## Finding the biaxial strain in the (0001) plane that gives VCrTe2Se2 (P-6m2) a target volume per atom

We determine the biaxial strain in the (0001) plane at which VCrTe2Se2 (P-6m2) has a volume per atom of 22.301 Å³. The tolerance is 0.070 Å³. Calculations use rev-vdW-DF2 as implemented in VASP 6.6.1. Calculations are available only at -3, -1.5, 0, +1.5 and +3 %.

At 0 %, the first calculation yields 21.693 Å³.

The current result is too low. It is known that stretching a crystal usually gives it more volume. This points to +1.5 %, which yields 22.059 Å³.

We draw a straight line through the last two results. It reaches the target at about +2.5 %. At +3 %, the nearest option, we obtain 22.349 Å³.

This agrees with the target within the tolerance, and the search ends.